### Selection from crystals that contain gallium by minimum direct gap

Calculations with LDA in CP2K are performed on one candidate at a time to find which of 12 crystals that contain gallium has a minimum direct gap of 1.240 eV, within 0.070 eV.

The following table lists the candidates together with their mean nearest-neighbour distance, taken from earlier calculations.

```
candidate,mean nearest-neighbour distance (Å)
ScAl2Ga2N5 (C2/m),2.03
GaB3As2N2 (Imm2),1.75
AlGa2SbAs2 (Imm2),2.48
AlGaInP3 (P3m1),2.37
Ga4Sb2AsP (I-4),2.43
GaInN2 (P-4m2),2.01
GaBP2 (P-4m2),2.09
GaAs (zinc blende),2.43
GaS (P-6m2),2.31
AlGa3Sb4 (R3m),2.63
GaCuO2 (R-3m),1.87
Al4GaN5 (R3m),1.88
```

The choice of candidates was guided by earlier results for crystals that contain gallium, according to which those with a larger mean nearest-neighbour distance mostly show a smaller minimum direct gap.

Calculation of GaBP2 as the first candidate yields 0.601 eV.

The result lies below the target. Accordingly, Al4GaN5, whose mean nearest-neighbour distance of 1.88 Å is smaller, is calculated next and gives 3.459 eV.

From a straight line through the last two points, the target is expected near a mean nearest-neighbour distance of 2.04 Å. Among those remaining, ScAl2Ga2N5 (2.03 Å) is nearest, and its calculation gives 2.205 eV.

No further crystal was identified. From the results obtained so far and the rule used to guide the search, the desired crystal is expected to have a mean nearest-neighbour distance between 2.03 Å and 2.09 Å, yet none of the remaining candidates falls in this interval. The closest value was found for GaBP2, at 0.601 eV.